# Finding the share of N replaced by C that gives AlN (wurtzite) a target gap between filled and empty levels

The aim of this search is to find the share of N replaced by C at which the gap between filled and empty levels of AlN (wurtzite) reaches 0.209 eV, within 0.010 eV. The question is answered with LDA calculations in Quantum ESPRESSO. Before these calculations, the structures were relaxed with a different method, r2SCAN. It should be kept in mind that the runs are restricted to the settings 0, 4.17, 6.25 and 12.5 %.

As a starting point, a run at 0 % yields 4.246 eV.

With the first run at an extreme setting and its value too high, all remaining choices lay on one side. Of these, 4.17 % was taken next. Its result was 0.230 eV.

The change was in the right direction, though too small, and the setting is therefore taken further, to 6.25 %. The result is 0.202 eV.

With this result the target of 0.209 eV is met within the tolerance, and the search ends.